Here is how I searched 16 crystals that contain germanium for a longitudinal speed of sound of 7.13 km/s, to within 0.20 km/s. Each candidate was calculated separately with PET-OMAD-S in UPET. Here are the candidates with their mean atomic mass, which I had beforehand:

| candidate | mean atomic mass (u) |
|---|---|
| Ge3Sn3N8 (R-3m) | 49 |
| ZnGeN2 (R3m) | 42 |
| WGeC2 (P3m1) | 70 |
| ZrSi4GeN8 (R3m) | 28 |
| Si3GeSnC3 (Cm) | 39 |
| TaSi3Ge2C2 (Cm) | 54 |
| Ba3Ge7Pb2 (C2/m) | 111 |
| Cd4Si2GeSnN8 (P1) | 51 |
| Si3Ge2SnC2 (Cmm2) | 47 |
| GePb3Se4 (Pm-3m) | 126 |
| Si7Ge (P-43m) | 34 |
| Sc2GeS4 (Cmme) | 42 |
| SiGe (wurtzite) | 50 |
| Mg8Ge3Pb (Pm-3m) | 52 |
| CaMgGe2O6 (R-3) | 31 |
| Ge3N4 (P6_3/m) | 39 |

From what we already know about crystals that contain germanium, a lower longitudinal speed of sound usually comes with a higher mean atomic mass. That guided the next pick.

The first crystal I calculated was ZrSi4GeN8, which gave 10.03 km/s. Too high. Next I took WGeC2, whose mean atomic mass is higher (70 u), and got 5.58 km/s. Following a straight line through the last two results, the target lies at a mean atomic mass of about 55 u. The nearest crystal left is TaSi3Ge2C2 (54 u), and its result was 6.22 km/s. A straight line through the last two results puts the target at a mean atomic mass of about 31 u. Of the crystals left, CaMgGe2O6 comes nearest (31 u), and it gave 6.93 km/s. So this one fits, and I did not need to look further.